## The pressure required for a chosen minimum direct gap in Na3Y3Se5S (Cm)

The minimum direct gap of Na3Y3Se5S (Cm) depends on the pressure. We seek the setting that gives 4.053 eV, within 0.007 eV, using calculations with PBE0@PBE in GPAW. The structures on which these results rest had been relaxed with r2SCAN beforehand. Runs may be carried out at 0, 1, 2 and 4 GPa, and at no other settings.

A first calculation at 2 GPa gives a value of 4.017 eV.

The value falls short of the target, but one run does not tell us which way to proceed. We therefore try 1 GPa, which gives 4.051 eV.

This agrees with the target within the tolerance, and the search concludes.